The question is which of 15 films with (100) faces has an ionisation energy of 6.33 eV, within 0.10 eV. I answer it by calculating the candidates one after another with HSE06@PBE in GPAW 26.7.0. All structures were relaxed beforehand with LDA, and I kept them fixed for the calculations reported here.

Earlier calculations already provide the band gap of each candidate. I list these values here.

```
candidate        crystal structure                     film  band gap (eV)
SiPbO4(100)                 Pmn2_1                    6.0 Å           1.75
TaNbO5(100)                 Pmn2_1                    9.5 Å           4.08
Li2LuCl5(100)                 I4/m                   12.1 Å           4.99
GaTlSe2(100)                I4/mcm                   15.6 Å           0.96
AlGaO3(100)                   C2/m                    5.8 Å           5.07
Li3AlGa2O6(100)               C2/m                    8.6 Å           3.87
SiGeN2O(100)                  P2_1                   14.3 Å           4.71
RbGaBrF3(100)                    –   7 Å, Br at the surface           5.49
TaAlO4(100)                  I-4m2                    7.6 Å           5.05
Al2InSb2As(100)              I-4m2                    8.6 Å           1.18
AlGa3O6(100)                     –  12 Å, Al at the surface           4.56
ZrO2(100)                   Pca2_1                   10.4 Å           5.46
Al3As2P(100)                 I-4m2                    9.9 Å           1.46
HfSnO4(100)                   Cmmm                   10.1 Å           2.91
ZnGeN2(100)                 Pna2_1                   10.8 Å           2.38
```

Earlier results for films with (100) faces indicate that the ionisation energy tends to be higher when the band gap is larger, so I chose candidates with this in mind.

The first candidate is AlGaO3(100), with an ionisation energy of 8.09 eV. The value is above the target. I therefore chose ZnGeN2(100), with its smaller band gap of 2.38 eV, and got 6.39 eV. This is the crystal I was looking for, so the search ends after two runs.